This entry records the search for the biaxial strain in the (0001) plane at which the density of NbN (WC type) reaches 8.00 g/cm³, within 0.02 g/cm³. Each run is an SCAN calculation performed in GPAW. Calculations are available only at the following settings: 0, +0.75, +1.5 and +2.25 %.

Starting at 0 %, the value obtained is 8.24 g/cm³.
So far the result is too high. It is known that stretching a crystal usually lowers its density. The search therefore moves to +0.75 %, which yields 8.14 g/cm³.
The straight line defined by the last two runs meets the target at approximately +1.80 %. The next run is therefore made at +1.5 %, the nearest available setting, giving 8.04 g/cm³.
Since the value approached the target without reaching it, the next setting, +2.25 %, lies further in the same direction. The result is 7.94 g/cm³.
The target of 8.00 g/cm³ is not reached within the tolerance at any available setting. It falls between the values obtained at +1.5 % and +2.25 %, which are neighbours in the list of settings. The setting +1.5 % gives the nearest value, 8.04 g/cm³, and linear interpolation suggests about +1.80 % for the target.